Selection of a crystal by maximum zone-centre phonon frequency without LO shift among crystals that contain tellurium

Target: a maximum zone-centre phonon frequency without LO shift of 56.0 cm⁻¹, within 10.0 cm⁻¹. Candidates: 14 crystals that contain tellurium. Method: WC in SIESTA, one candidate per run.

The mean atomic mass of each candidate is already known and is listed below.

```
candidate   structure  mean atomic mass (u)
ZnSnTeSe         P3m1                 97.67
Sn3Te2Se       I4/mmm                115.05
Hg3PbTe4        P-43m                164.92
SnTe              R3m                123.16
MgZnTeSe         Pmm2                 74.06
Zn4TeSe2S        Pmm2                 72.39
MgHg2TeSe2       Immm                118.50
ZnCdTe2           R3m                108.25
Zn2HgTe2Se       P3m1                110.92
ZnPbTeSe         P3m1                119.79
Sn4TeSe2S        Pmm2                 99.06
PbTe        rock salt                167.40
Ga3CuP2Te2      P-4m2                 73.73
MgTe           P6_3mc                 75.95
```

Among crystals that contain tellurium, a higher mean atomic mass has mostly been found together with a lower maximum zone-centre phonon frequency without LO shift in earlier results. This trend is used to select candidates.

The search starts with Zn4TeSe2S, which gives 307.0 cm⁻¹. Too high. Moving to a higher mean atomic mass, the next run is Hg3PbTe4 (mean atomic mass 164.92 u), with a result of 141.7 cm⁻¹. The result exceeds the target. The next candidate has a higher mean atomic mass: PbTe (167.40 u), which gives 52.1 cm⁻¹. With this result the target of 56.0 cm⁻¹ is met. This is the crystal sought.